For Hf4Nb (P-3m1), we look for the pressure that brings the density to 13.356 g/cm³, within 0.010 g/cm³. The runs are done with LDA in GPAW. Runs can only be done at 0, 0.5, 1, 1.5 and 2 GPa. Nothing in between is available.

A first run at 0 GPa gives a value of 13.207 g/cm³.

So far the result is too low. It is known that pressure raises the density. This points to 0.5 GPa as the next setting, and it gives 13.259 g/cm³.

A straight line through the last two runs reaches the target at about 1.43 GPa. The nearest available setting is 1.5 GPa, which gives 13.361 g/cm³.

That is close enough to the target of 13.356 g/cm³, so the search stops here after three runs.